# What pressure gives MgZnO2 (P-4m2) the volume per atom we are after

To find the pressure at which MgZnO2 (P-4m2) has a volume per atom of 11.21 Å³ (within 0.04 Å³), I did a series of PBEsol runs with Quantum ESPRESSO. We can run at 0, 4, 8 and 12 GPa, but not at anything in between or beyond those.

The first run, at 0 GPa, gave 11.82 Å³. Because pressure lowers the volume per atom, a value that is too high tells you which side of the range to search. I therefore went to 4 GPa and got 11.49 Å³.

A linear estimate from the last two points puts the target at roughly 7.4 GPa, so the next run was at 8 GPa, the closest available setting, giving 11.18 Å³. That falls within the tolerance, so no further runs were needed.